# Which of the crystals that contain oxygen has the wanted minimum direct gap

This part records a search among 12 crystals that contain oxygen for a minimum direct gap of 1.979 eV, within 0.200 eV. Each candidate was calculated on its own with vdW-DF2 in SIESTA. The geometries were relaxed with PBE in a separate step before I ran these calculations. Here are the candidates with their mean atomic mass, which I had before the search.

```
candidate          mean atomic mass (u)
CO2 (P3_121)                         15
AlGaIn2O6 (R3)                       42
Ba2CdB6O12 (R-3)                     31
LuYSi2O7 (C2)                        39
GeO2 (P3_121)                        35
LaLu2BiO6 (P-3m1)                    79
GeSnO4 (Cmmm)                        43
WSnO5 (Pmn2_1)                       55
Al2SiO5 (Pnnm)                       20
Ba2ZnB6O12 (R-3)                     28
SiO2 (P3_121)                        20
SrLi2Nb2O7 (Cmcm)                    33
```

In my earlier results for crystals that contain oxygen, those with a higher mean atomic mass mostly have a smaller minimum direct gap. I used this to guide the choice, but only within crystals that contain oxygen.

For the first candidate, Ba2ZnB6O12, I obtained 5.251 eV. Too high. I picked WSnO5 next, with a higher mean atomic mass of 55 u, and obtained 1.139 eV. A linear estimate from the last two results points to a mean atomic mass of about 49 u. Among those left, GeSnO4 with 43 u comes closest, and its result was 0.336 eV. Here GeSnO4 went the wrong way, contrary to the rule of thumb. Clearly more than the mean atomic mass matters, and I went on from there. Since the result was too low, the next candidate needed a lower mean atomic mass. I chose Ba2CdB6O12, with 31 u, and got 4.643 eV. The last two results place the target at a mean atomic mass of about 38 u on a straight line. Nearest among the remaining crystals is LuYSi2O7 (39 u), which gave 4.686 eV. The result for LuYSi2O7 moved away from the target, against the rule of thumb, so the mean atomic mass is not all that counts here. I carried on with the search regardless. To bring the value down, I turned to a crystal with a higher mean atomic mass. That was AlGaIn2O6, at 42 u, which gave 2.023 eV. Since this result is within the tolerance, I stopped here. This is the crystal the search was for.